Here is a search problem. Which of these 9 crystals of space group P6_3/m has an elastic constant C11 of 109.8 GPa to within 10.0 GPa? We answer it with the unnamed code at the PBEsol level, one candidate after another.

Here is the volume per atom of each candidate, taken from earlier calculations.

```
candidate  volume per atom (Å³)
Ge3N4                     12.39
Nb3S4                     18.81
Si3As3N                   20.13
Ti4Al3                    15.96
Si3N4                     10.47
Sn3As4                    31.64
Nb3Te4                    25.26
Sn3N4                     16.58
Ge3Sb4                    32.56
```

To choose the next candidate, we use a trend from earlier results for crystals of space group P6_3/m: where the volume per atom is larger, the elastic constant C11 is mostly lower. Our first calculation is for Sn3N4, and it gives an elastic constant C11 of 142.8 GPa. Too high a result points to a larger volume per atom, and Si3As3N, at 20.13 Å³, is calculated next, yielding 110.2 GPa. This crystal meets the target, and we have found it after two runs.